Runs with PET-OMat-S in UPET 0.3.1 were made to find the share of Si replaced by Sn at which Si (diamond) had a lattice parameter a of 6.64 Å, within 0.06 Å. Calculations could be carried out only at 0, 37.5, 62.5, 87.5 and 100 %.

At 87.5 %, the first run gave 6.51 Å. The result was too low. With only one point, the direction was unknown, so 62.5 % was tried next, and it gave 6.22 Å. A linear estimate from the last two runs put the target at about 99 %, so the next run was made at the nearest available setting, 100 %. It gave 6.65 Å. With the result within the tolerance around the target of 6.64 Å, the search was complete after three runs.